The target is a volume per atom of 19.926 Å³ (within 0.060 Å³) for Bi4PIO4 (C2/m). Calculations with SevenNet-l3i5 in SevenNet locate the required biaxial strain in the (010) plane. The accessible settings are limited to -2, -1, 0, +1 and +2 %.

A first calculation at +1 % returns 20.750 Å³. Physical reasoning sets the next step: stretching a crystal usually gives it more volume. As the value is too high, the search continues at -1 % and obtains 20.187 Å³.

A straight line through the last two runs reaches the target near -1.9 %. The nearest available setting, -2 %, gives 19.917 Å³. Since this matches the target of 19.926 Å³ within the tolerance, no further runs are needed.